Tuning the volume per atom of TaMo3Se8 (Imm2) by biaxial strain in the (010) plane

The volume per atom of TaMo3Se8 (Imm2) should come to 20.20 Å³, within 0.03 Å³. I search over the biaxial strain in the (010) plane, with PBE+D3(BJ) in VASP. The available settings are -1, -0.5, 0, +0.5 and +1 %, and nothing in between.

Starting point 0 %. Result: 20.04 Å³.

Current result: too low. Because stretching a crystal usually gives it more volume, the next setting is +0.5 %. It gives 20.20 Å³. That meets the target of 20.20 Å³, and I end the search.